# Setting the density of NaLiNb2O6 (R3) through the biaxial strain in the (11-20) plane

The density of NaLiNb2O6 (R3) is to be brought to 4.611 g/cm³, within 0.007 g/cm³. The required biaxial strain in the (11-20) plane is found by runs with PBEsol, done in VASP. Runs are possible only at -0.75, 0, +0.75 and +1.5 %.

The starting point is +1.5 %. There, 4.469 g/cm³ is found. 0 % is chosen next. The reason is that the current value is too low and stretching a crystal usually lowers its density. The run at 0 % gives 4.565 g/cm³. From a linear estimate, the target is expected near −0.72 %. So −0.75 % is used, as the closest setting. The result is 4.610 g/cm³. This is within the tolerance, and the search ends.